Which pressure brings the lattice parameter a of Be4Te3Se (P-4m2) to 3.81 Å? We accept results within 0.01 Å. Each run is done with VASP at the mBEEF level. The list of possible settings is fixed: 0, 2, 4 and 6 GPa. Runs at other settings are not possible.

Starting point: 0 GPa. This gives 3.91 Å. The search stands at a value that is too high. It is known that pressure usually shortens the lattice parameters. Following that, the next setting is 4 GPa. It gives 3.83 Å. The last step went the right way but not far enough. The next run is further on, at 6 GPa. It gives 3.80 Å. That is close enough to 3.81 Å. We stop after three runs. For exactly 3.81 Å, interpolation gives a setting of about 5.33 GPa.